The task is to find the pressure at which the maximum zone-centre phonon frequency without LO shift of LiNbO3 (R3c) reaches 919 cm⁻¹, within 2 cm⁻¹. Calculations with PBEsol in VASP answer this. Calculations are available only at 0, 4, 8 and 16 GPa.

At 0 GPa, the first run gives 877 cm⁻¹. The first run used an extreme setting. Its value was too low. Only settings on one side remain. The next run uses 8 GPa. It gives 900 cm⁻¹.

A straight line through the last two runs reaches the target at about 14.6 GPa. The nearest available setting is 16 GPa. It gives 919 cm⁻¹. The result matches the target of 919 cm⁻¹ within the tolerance. No further run is needed.